This section determines the strain along [0001] under uniaxial stress at which the density of In8AsP7 (R3) reaches 5.354 g/cm³, within 0.005 g/cm³, using r2SCAN calculations in VASP. Runs can be carried out at -3.6, -2.4, -1.2 and 0 %, and at no other setting.

The opening run is made at 0 % and gives 5.263 g/cm³. It is known that stretching a crystal usually lowers its density. As the result so far is too low, the search moves to -2.4 %, where the value is 5.324 g/cm³. By a linear estimate through the last two points, the target lies at about -3.6 %. The next run therefore uses -3.6 % and gives 5.354 g/cm³. This value lies within the tolerance of the target, so the search stops here.